We seek, among 12 crystals of 5 elements, one whose band gap is 1.27 eV within 0.20 eV, calculating the band gap of one candidate at a time with PBEsol in the unnamed code.

The formation energy of each candidate is known from earlier calculations:

```
candidate       structure  formation energy (eV/atom)
BaSrZrSnO6         P4_2/m                     -2.8553
Sn2Pb6Te2Se5S          Pm                     -0.4527
Sc3AlGaInN6            Cm                     -1.1807
Y3Al2GaIn2N8           Cm                     -0.8414
ZrHfGeSnO8            I-4                     -2.6142
Sr3TaGa3Si2O14       P321                     -2.7407
Cs4Ca4SbAs2P         I4mm                     -0.8547
MgCuAgSiSe4           I-4                     -0.4924
Cs2Pb2IBr2Cl3        Pmm2                     -1.4293
ScIn4SbAs5N          P3m1                     -0.0439
AlGa2InBi2As2          Pm                     -0.0826
MgZnCd6Hg2Se10         P1                     -0.5626
```

The choice is guided by earlier results for crystals of 5 elements, in which those with a higher formation energy mostly have a smaller band gap.

Run 1, Cs4Ca4SbAs2P: 1.62 eV. Above the target, so the choice moves to a higher formation energy. MgZnCd6Hg2Se10 (-0.5626 eV/atom) gives 0.33 eV. Estimate (straight line, last two results): formation energy of -0.7754 eV/atom. Remaining candidate closest to it: Y3Al2GaIn2N8, -0.8414 eV/atom. Result: 1.26 eV. This meets the target of 1.27 eV, so the search ends with this crystal.